# Picking out one of the crystals of three elements by its minimum direct gap

Out of 14 crystals of three elements, which one has a minimum direct gap of 4.266 eV within 0.200 eV? Candidates are calculated one at a time with revPBE in GPAW 26.7.0 to answer this. The geometries used here come from an earlier relaxation with PBE. Each candidate comes with a known mean atomic mass, listed here.

```
candidate         structure  mean atomic mass (u)
ZrSi2O6                  C2                 27.04
BeSO4                 F-43m                 17.51
ZnGeO2               Cmc2_1                 42.50
B4Sb3As               P-4m2                 60.43
Y2ZnSe4              spinel                 79.87
Lu2Si2O7               C2/m                 47.10
YSc2N3                 C2/m                 36.81
Sc3GaO6                  R3                 30.06
HfSi2O6                  C2                 36.74
SrTiO3     cubic perovskite                 36.70
TiGeO4                F-43m                 30.75
AlGa4P5                Imm2                 46.07
BaTiO3     cubic perovskite                 46.64
LiMgP                  Pnma                 20.74
```

Since earlier results for crystals of three elements show that a higher mean atomic mass mostly comes with a smaller minimum direct gap, that relation is used to decide which candidate to try.

Starting with AlGa4P5, the calculation gives 1.852 eV. The result is too low, so a crystal whose mean atomic mass is lower comes next. That is ZrSi2O6 (27.04 u), which gives 5.513 eV. The last two results, joined by a straight line, suggest a mean atomic mass of about 33.52 u. That makes TiGeO4 the next choice, with 30.75 u, and it returns 4.347 eV. That matches the target of 4.266 eV, and the search ends after three runs.